Lattice parameter b of ZnCd4Te5 (Cm) as a function of share of Cd replaced by Hg

The target is a lattice parameter b of 7.8498 Å for ZnCd4Te5 (Cm), with a tolerance of 0.0008 Å. The setting varied is share of Cd replaced by Hg, and each point is calculated with PET-OMAD-S in UPET. The accessible settings are limited to 0, 25, 62.5, 87.5 and 100 %.

The search begins at 87.5 %, with a result of 7.8533 Å. With the value too high and only one point so far, the next calculation is placed at 62.5 %, which yields 7.8497 Å. The tolerance is met, and the search concludes. The interpolated setting for exactly 7.8498 Å is about 63.2 %.